The task was to set the biaxial strain in the (0001) plane so that Ti (hcp) had a basal-plane Drude plasma energy of 3.76 eV, within 0.01 eV. Calculations with PBEsol in the unnamed plane-wave code answered it. We could run the calculations at -1.5, 0, +1.5 and +3 % and at no other settings.

At 0 %, the first run gave 3.91 eV. The value lay above the target. One run could not tell us which way to move. At +3 %, we got 4.06 eV. We had gone the wrong way. We turned back and ran at −1.5 %. It gave 3.76 eV. The target was 3.76 eV, and this result fell within the tolerance. The search ended.